**Screening of crystals of three elements for shear modulus**

Which of 14 crystals of three elements has a shear modulus of 215.9 GPa, to within 5.0 GPa? To answer this, the shear modulus is calculated for individual candidates in turn, using PET-OMat-S in UPET 0.3.1. Earlier calculations provide the mean nearest-neighbour distance for each candidate. These values are given in the following table.

```
candidate          mean nearest-neighbour distance (Å)
Ac2ZnGe (Heusler)                                3.373
YScN2 (Fd-3m)                                    2.338
K3TeF (Pm-3m)                                    2.886
Ca2I3Br (C2/m)                                   3.043
TaVSi4 (C222)                                    2.529
VMo3N4 (P-3m1)                                   2.143
NbWSi4 (Amm2)                                    2.597
FeCo6Sb (P4/mmm)                                 2.487
Ta2VSi6 (C222)                                   2.536
Zn4CdS5 (R3m)                                    2.373
Sc3GaN4 (Cmmm)                                   2.205
GdV2Ge2 (I4/mmm)                                 2.636
MnCo6Ni5 (P3m1)                                  2.459
Zr2PC (P-3m1)                                    2.442
```

For crystals of three elements, earlier results indicate that the shear modulus is mostly lower where the mean nearest-neighbour distance is larger. This trend is used to select the next candidate.

A first calculation, for Ta2VSi6, gives 128.6 GPa.

Since the result falls short of the target, the next candidate should have a smaller mean nearest-neighbour distance. This is VMo3N4 (2.143 Å), which gives 213.8 GPa.

This crystal matches the target of 215.9 GPa within the tolerance. The search ends after two runs.